The aim here is to identify, among 14 crystals that contain aluminium, a crystal whose density equals 7.5 g/cm³ within 0.2 g/cm³. Candidates are calculated one after another with PBE in VASP.

Known values of the mean atomic mass for all candidates are collected in the table below.

| candidate | structure | mean atomic mass (u) |
|---|---|---|
| Al2NiRu | P2_1 | 53.43 |
| AlN | WC type | 20.49 |
| AlNiAg | I4mm | 64.52 |
| Ti3AlC | Pm-3m | 36.52 |
| Al2GaCo2Pt | Cmmm | 72.77 |
| SrAlGe | P-6m2 | 62.41 |
| Al4Ni | R-3m | 33.32 |
| AlPt | R-3m | 111.03 |
| Sc7AlN8 | R-3m | 28.36 |
| AlCoCu | I4mm | 49.82 |
| AlRh | P3m1 | 64.95 |
| Al8PtRh2Ru | C2/m | 59.82 |
| Al8Te3Se2S3 | P4mm | 53.30 |
| Sc2Al2SiO8 | Cm | 23.07 |

For crystals that contain aluminium, earlier results suggest that a higher mean atomic mass usually accompanies a higher density, and the candidates are chosen with this in mind. The search begins with SrAlGe, whose density is calculated to be 4.0 g/cm³. This result is too low, so a crystal with a higher mean atomic mass is taken next: AlPt, with a mean atomic mass of 111.03 u. It gives 12.2 g/cm³. The last two results, joined by a straight line, point to a mean atomic mass of about 83.16 u. This is best matched among the remaining candidates by Al2GaCo2Pt (72.77 u), for which the value is 9.4 g/cm³. Being too high, this value points to a crystal with a lower mean atomic mass. AlNiAg, with 64.52 u, is calculated next and gives 7.6 g/cm³. Accordingly, this is the crystal that was looked for, and no further candidates need be examined.